Determination of the strain along [001] under uniaxial stress at which BaCdBiF (P4/nmm) attains a specified uniaxial stress

A value of the strain along [001] under uniaxial stress is sought for which BaCdBiF (P4/nmm) has a uniaxial stress of -0.51 GPa, within 0.05 GPa. The uniaxial stress is calculated with PBE using the unnamed plane-wave code. No settings other than -2, -1, +1 and +2 % are available for runs.

The search is begun at -1 %, where -0.26 GPa is found.

A value that is too high has been obtained up to this point. Given that more stretching needs more tensile stress, the next run is made at -2 %. The result is -0.51 GPa.

The result agrees with the target, -0.51 GPa, to within the tolerance. The search is therefore stopped.